## Finding the right pressure for a target mean nearest-neighbour distance of W2MoO9 (P4/mmm)

We want to find the pressure at which W2MoO9 (P4/mmm) has a mean nearest-neighbour distance of 1.8903 Å, to within 0.0010 Å. The calculations use PBE in CP2K. Keep in mind that the runs are limited to 0, 2.5, 5, 7.5 and 10 GPa.

The first run, at 10 GPa, gives 1.8790 Å. So far the result is too low. We know that pressure usually brings the atoms closer together. That points us to 7.5 GPa, and this run gives 1.8848 Å. A linear estimate from the last two points puts the target near 5.1 GPa, so we run at 5 GPa, the closest setting, and get 1.8909 Å. This is within the tolerance, and no further runs are needed.